**Target volume per atom for SiC (wurtzite): scan of strain along [11-20] under uniaxial stress**

At which strain along [11-20] under uniaxial stress does the volume per atom of SiC (wurtzite) reach 10.249 Å³ within 0.008 Å³? Determined by calculations with PBEsol in VASP. Calculations can be run at -2.25, -1.5, -0.75 and 0 % and at no other settings.

At 0 %: 10.357 Å³. The result is too high, and stretching a crystal usually gives it more volume. The search therefore continues with −0.75 %, giving 10.301 Å³.

The last two runs, joined by a straight line, put the target near −1.45 %. At −1.5 %, the closest setting available: 10.245 Å³. That matches 10.249 Å³ within tolerance, and the search stops here, after three runs.

Runs in chronological order:

| strain (%) | volume per atom (Å³) |
|---|---|
| 0 | 10.357 |
| −0.75 | 10.301 |
| −1.5 | 10.245 |